Which of 12 films with (11-20) faces reaches a surface energy of 0.504 J/m², within 0.090 J/m²? To answer this, the surface energy is computed with PET-OMAD-S in UPET for one candidate at a time. The table below lists the mean nearest-neighbour distance of each candidate, as known from earlier calculations.

```
candidate           crystal structure   film  mean nearest-neighbour distance (Å)
ZrMoN2(11-20)                   P-6m2  7.4 Å                               2.1055
GeSnTe2(11-20)                   C2/m  4.3 Å                               2.8028
AlGa2In2As5(11-20)                R3m  4.1 Å                               2.4673
TaMoCN(11-20)                   P-6m2  5.4 Å                               2.0895
ZrTaN2(11-20)                   P-6m2  4.6 Å                               2.0446
Be2Cd2HgTe5(11-20)                R3m  4.3 Å                               2.5486
ZrTaC2(11-20)                    R-3m  6.4 Å                               2.1026
In2AsP(11-20)                     R3m  6.4 Å                               2.5558
SrMg2Bi2(11-20)                 P-3m1  7.3 Å                               2.9717
MgCdTe2(11-20)                    R3m  9.2 Å                               2.7527
ZnCdTe2(11-20)                    R3m  4.5 Å                               2.6161
PdSb(11-20)                 NiAs type  4.1 Å                               2.6052
```

Among films with (11-20) faces, earlier results show that those with a larger mean nearest-neighbour distance mostly have a lower surface energy. This guides the choice of the next candidate.

1. For ZnCdTe2(11-20), the first crystal calculated, the surface energy is 0.230 J/m².
2. With the last result too low, Be2Cd2HgTe5(11-20) is chosen next for its smaller mean nearest-neighbour distance of 2.5486 Å. Its calculation gives 0.182 J/m².
3. Against the rule of thumb, the result for Be2Cd2HgTe5(11-20) lies further from the target than before, so the mean nearest-neighbour distance does not account for everything. The search proceeds. With the last result too low, AlGa2In2As5(11-20) is chosen next for its smaller mean nearest-neighbour distance of 2.4673 Å. Its calculation gives 0.511 J/m².

This crystal satisfies the target within the tolerance, which ends the search after three runs.